## Looking through crystals that contain cadmium for a given density

This entry records a search among 10 crystals that contain cadmium for a density of 3.635 g/cm³, within 0.200 g/cm³. I run PET-OMAD-S in UPET for one candidate at a time.

The mean atomic mass is already known for every candidate and is listed below.

| candidate | structure | mean atomic mass (u) |
|---|---|---|
| CdPb3Te4 | R-3m | 155.55 |
| Cd4TeS3 | R-3m | 84.18 |
| BeCd4Te3Se2 | Imm2 | 99.94 |
| CdGeN2 | P3m1 | 53.26 |
| ZnCdSe2 | Pmn2_1 | 83.93 |
| Mg3Cd | P6_3/mmc | 46.33 |
| Ba2Li2Cd3Sn3 | Cm | 98.19 |
| CdAs2 | I4_122 | 87.42 |
| CdPt | WC type | 153.75 |
| Mg3CdTe4 | P-43m | 86.97 |

Among crystals that contain cadmium, a higher mean atomic mass has mostly gone with a higher density in earlier results, so I let that guide which candidate to try. Starting with Ba2Li2Cd3Sn3, I obtain a density of 6.162 g/cm³. Too high, so I move to a lower mean atomic mass and pick ZnCdSe2 (83.93 u). The result is 5.551 g/cm³. The result is too high. Next is CdGeN2, whose mean atomic mass is lower at 53.26 u, and it gives 6.614 g/cm³. Against the rule of thumb, CdGeN2 takes the value further from the target. So the mean atomic mass is not the only factor, and the search continues. To bring the value down I go to a lower mean atomic mass: Mg3Cd at 46.33 u gives 3.638 g/cm³. That matches the target of 3.635 g/cm³, so the search ends here after four runs.